The task is to find which of 10 crystals that contain ruthenium has a density of states near the Fermi level of 0.68 states/eV per atom, give or take 0.04 states/eV per atom. Each candidate is calculated in turn with SCAN, using VASP. To guide the choice, the table below gives the mean atomic mass of each candidate, which is known in advance.

| candidate | structure | mean atomic mass (u) |
|---|---|---|
| IrRu | P4/mmm | 147 |
| AgRhRu2 | P3m1 | 103 |
| NiPt2Ru | P4/mmm | 137 |
| IrRu | R-3m | 147 |
| YRuBi | half-Heusler | 133 |
| Al2Ru3Mo3 | R32 | 81 |
| Sr2HfRuO6 | I4/m | 55 |
| CoRu | CsCl type | 80 |
| ZrHf2RuN4 | Pmmm | 76 |
| Sr2HfRuO6 | P4/mmm | 55 |

In earlier results for crystals that contain ruthenium, the mean atomic mass and the density of states near the Fermi level have mostly risen together, so that a higher mean atomic mass meant a higher density of states near the Fermi level. The search follows this trend.

For CoRu, tried first, the density of states near the Fermi level is 1.16 states/eV per atom. To bring the value down toward the target, we take Sr2HfRuO6 (I4/m), with a lower mean atomic mass of 55 u. Its result is 0.68 states/eV per atom. The value now falls within the accepted range around the target, so this is the crystal the search was after.